At which pressure does the lattice parameter b of FeNiP2Br2 (Pm) reach 3.3279 Å, within 0.0050 Å? We answered this with calculations using PET-MAD-S 1.6 in UPET. Calculations are available only at 0, 3, 6 and 9 GPa, so the answer is limited to these settings.

The first run, at 0 GPa, gives 3.4267 Å. The value so far is too high, and since pressure usually shortens the lattice parameters, the next run moved to 3 GPa, which gave 3.3910 Å. The last two runs, joined by a straight line, suggest roughly 8.3 GPa, and the nearest setting we could use, 9 GPa, yields 3.3301 Å. This lies within the tolerance around the target of 3.3279 Å, so the search ends after three runs.